Target lattice parameter a for TiO2 (I4_1/amd): search over the share of Ti replaced by Si

We search for the share of Ti replaced by Si that brings the lattice parameter a of TiO2 (I4_1/amd) to 3.699 Å ± 0.010 Å. All runs use PET-MAD-S 1.6 in UPET. Only the settings 0, 25, 50, 75 and 100 % can be used.

First run: 100 %, giving 3.493 Å.

The first run was at an end of the available range, and the result came out too low. This leaves settings on one side only. The next choice is 50 %, which gives 3.587 Å.

That moved toward the target but fell short. At 25 %, further on, the result is 3.703 Å.

That is close enough to 3.699 Å. No further runs are needed.